## Screening crystals that contain tin for a target band gap

Our task is to find, among 16 crystals that contain tin, a crystal whose band gap is 2.4 eV, within 0.2 eV. Each candidate is calculated in turn with HSE06@PBE, using GPAW 26.7.0. The atomic positions and cell shapes come from an earlier relaxation with r2SCAN.

The following table gives the mean atomic mass of all candidates, known before the search begins.

| candidate | structure | mean atomic mass (u) |
|---|---|---|
| HfZn2SnO6 | R3 | 52.40 |
| GeSnTe2 | Fd-3m | 111.63 |
| SnPbO3 | Amm2 | 74.78 |
| Tl2SnPbF6 | P4/mmm | 84.87 |
| SnS2 | Fd-3m | 60.94 |
| Si3SnO8 | P3m1 | 27.58 |
| CsSnI2Br | Pmmm | 117.06 |
| SnSe2O6 | Pa-3 | 41.41 |
| Mg4SiSnO8 | F-43m | 26.57 |
| ZrIn2SnO6 | R32 | 53.56 |
| SnO2 | I4/mmm | 50.24 |
| ZnSnN2 | Pna2_1 | 53.03 |
| ZrHfSn2S8 | C222 | 63.63 |
| SnSiO4 | Pmma | 35.13 |
| SnO2 | C222_1 | 50.24 |
| ZnCdSnO3 | Pmm2 | 57.42 |

A useful guide comes from earlier results for crystals that contain tin. Those with a higher mean atomic mass mostly have a smaller band gap, so we pick candidates with this in mind.

We begin with SnS2, for which the calculation gives 2.0 eV.

We fall short of the target, so the next candidate is ZrIn2SnO6, with a lower mean atomic mass of 53.56 u. Its result is 2.5 eV.

This crystal meets the requirement, which completes the search.